**Selecting a crystal from crystals of space group Cc by its band gap**

Which of 12 crystals of space group Cc has a band gap of 1.01 eV, within 0.10 eV? To answer this, the band gap was calculated one candidate at a time using AM05 in SIESTA 5.4.2. Before these calculations, the structures of the crystals had been relaxed with a different method, PBEsol.

For each candidate, the mean atomic mass is already known, as shown in the table below.

| candidate | mean atomic mass (u) |
|---|---|
| SiGeAs2O | 53.3 |
| TiGeN2O | 32.9 |
| Mg2HfSiO6 | 35.1 |
| Mg2SiGeO6 | 24.5 |
| In2Se3 | 93.3 |
| InAuS3 | 81.6 |
| In2SeS2 | 74.5 |
| Ge2PNO | 41.2 |
| MnFeP2 | 43.2 |
| SiGeP2O | 35.7 |
| SiGeSb2O | 72.0 |
| Cu2GeS3 | 49.3 |

Previous results for crystals of space group Cc reveal a tendency for a higher mean atomic mass to accompany a smaller band gap, and the candidates were chosen with this in mind.

The search begins with MnFeP2, for which the calculation gives 0.00 eV. As this is too low, a crystal with a lower mean atomic mass was needed, so Mg2SiGeO6 (mean atomic mass of 24.5 u) came next and gave 3.30 eV. A linear estimate from the last two results places the target near a mean atomic mass of 37.5 u. Among the candidates left, SiGeP2O is closest at 35.7 u, and its result is 1.06 eV. Since this result lies within the tolerance, this crystal is the one being looked for, and the search was complete after three runs.